Our target is a lattice parameter c of 6.392 Å, within 0.070 Å, among 12 crystals of the CdI2 type. Candidates are calculated one at a time with rev-vdW-DF2 in VASP.

The mean atomic mass is already known for every candidate and is listed below.

| candidate | mean atomic mass (u) |
|---|---|
| MgSe2 | 61 |
| MoSe2 | 85 |
| PdSe2 | 88 |
| TaSe2 | 113 |
| ZrS2 | 52 |
| CrSe2 | 70 |
| Se2C | 57 |
| SnCl2 | 63 |
| VTe2 | 102 |
| Te2C | 89 |
| CuBr2 | 74 |
| WSe2 | 114 |

Among crystals of the CdI2 type, a higher mean atomic mass has mostly gone together with a larger lattice parameter c in earlier results. This trend guides which candidate we try next.

First in line is VTe2. Its lattice parameter c is 6.552 Å.

Since the value is too high, the next candidate should have a lower mean atomic mass. We chose Te2C, with 89 u, and found 6.408 Å.

That result lies within the tolerance, which makes this crystal the one sought. The search took two runs in total.